I tried to determine the pressure at which Al4SbAs3 (R3m) reaches a lattice parameter a of 4.00 Å, allowing a deviation of 0.01 Å. All runs were done with PBE in VASP 6.6.1. I could only run the calculations at 0, 2, 4 and 8 GPa.

My first run, at 0 GPa, gave 4.14 Å. The value so far was too high. Since pressure usually shortens the lattice parameters, I moved to 2 GPa, which gave 4.10 Å. A linear estimate from the last two runs put the target at about 7.0 GPa. I could not use that value exactly, so I ran 8 GPa instead and obtained 4.00 Å. Since this lies within the tolerance, I took it as the final result and stopped.